To find which of 13 crystals of three elements reaches a minimum direct gap of 1.252 eV within 0.200 eV, the minimum direct gap is calculated for one candidate after another with vdW-DF-cx in SIESTA 5.4.2. All calculations start from structures previously relaxed with PBEsol.

Known values of mean atomic mass for the candidates:

```
candidate         mean atomic mass (u)
LiTaO3 (R3c)                        47
Al3As2P (P3m1)                      44
YAlO3 (R-3)                         33
Cu5Ag3O4 (Cm)                       59
MoSiSn (P3_212)                     81
Si3Pb3N8 (R3)                       58
ZnBeO2 (I-42d)                      27
HfGeO4 (Cmmm)                       53
MgGeN2 (Pna2_1)                     31
ZnSnO3 (R32)                        46
Ga3AsP2 (Cmc2_1)                    58
Ba2SiO4 (Pnma)                      52
TlSbO3 (R-3)                        75
```

For crystals of three elements, previous results link a higher mean atomic mass to a smaller minimum direct gap in most cases, which informs the next choice.

Run 1 is HfGeO4. Its minimum direct gap is 1.519 eV. Since the value is above the target, a candidate with a higher mean atomic mass follows: Ga3AsP2, at 58 u. Result: 1.182 eV. The target value 1.252 eV is met by this crystal, and the search stops.